Tuning the volume per atom of TiSn3Te4S4 (C2/m) by share of Te replaced by Se

Using CP2K 2026.2 and PBEsol, a series of runs was performed on TiSn3Te4S4 (C2/m) to locate the share of Te replaced by Se at which its volume per atom equals 27.677 Å³ within 0.200 Å³. The available settings are limited to 0, 25, 50, 75 and 100 %.

A first calculation at 50 % gives a value of 26.154 Å³. Being below the target, the first value does not by itself indicate how to proceed, so 75 % is tried next and gives 25.293 Å³. The last two runs, joined by a straight line, point to approximately 6 %. At 0 %, the closest available setting, the value is 27.575 Å³. The tolerance is satisfied with this run, which concludes the search after three runs.